For Ga3As2P (P3m1), we search for the biaxial strain in the (0001) plane that gives a minimum direct gap of 0.51 eV, within 0.01 eV. Each run uses PBE in VASP. We pick the answer from -1.5, -0.75, 0, +0.75 and +1.5 %, because those are the only settings we can run.

We begin with −0.75 %, which gives 0.57 eV. This is too high, and one run does not show which way to go, so we try 0 % next. It gives 0.52 eV. With 0.52 eV at 0 %, the search ends after two runs.